The task is to pick out, from 10 crystals of space group P-4m2, one with a volume per atom of 14.7 Å³ within 0.7 Å³. The candidates are calculated singly with PBE in VASP 6.6.1. The table gives the known mean atomic mass of each candidate.

```json
[
  {"candidate": "BeTe6", "mean atomic mass (u)": 110.7},
  {"candidate": "Ga3InP4", "mean atomic mass (u)": 56.0},
  {"candidate": "CaLi2O2", "mean atomic mass (u)": 17.2},
  {"candidate": "KNd2Sb3", "mean atomic mass (u)": 115.5},
  {"candidate": "As2CO3", "mean atomic mass (u)": 35.0},
  {"candidate": "Ga2SiS", "mean atomic mass (u)": 49.9},
  {"candidate": "ZnBe3Se4", "mean atomic mass (u)": 51.0},
  {"candidate": "Bi2Te2O", "mean atomic mass (u)": 137.8},
  {"candidate": "AsTe2", "mean atomic mass (u)": 110.0},
  {"candidate": "Si2GeSn", "mean atomic mass (u)": 61.9}
]
```

Among crystals of space group P-4m2, a higher mean atomic mass has mostly gone with a larger volume per atom in earlier results, so that is our guide here.

Starting with KNd2Sb3, we get a volume per atom of 31.6 Å³. Too high. Going to a lower mean atomic mass, we tried CaLi2O2 (17.2 u) and got 14.9 Å³. With that, we have found the crystal we wanted, and no further candidates need checking.